This entry tracks the search for the biaxial strain in its plane that brings the minimum direct gap of Bi3SbTe3S3 (single layer) to 1.011 eV, within 0.006 eV, using PBE calculations in GPAW 26.7.0. Runs exist for -2, -1, 0, +1 and +2 % and for no other settings.

Starting at 0 %, we get 1.044 eV. This is too high. A single run can't tell us which way to move, so the next run is at -2 %, giving 1.096 eV. A straight line through the last two runs reaches the target at about +1.3 %. The nearest available setting is +1 %, which gives 1.013 eV. That result is within the tolerance, which ends the search.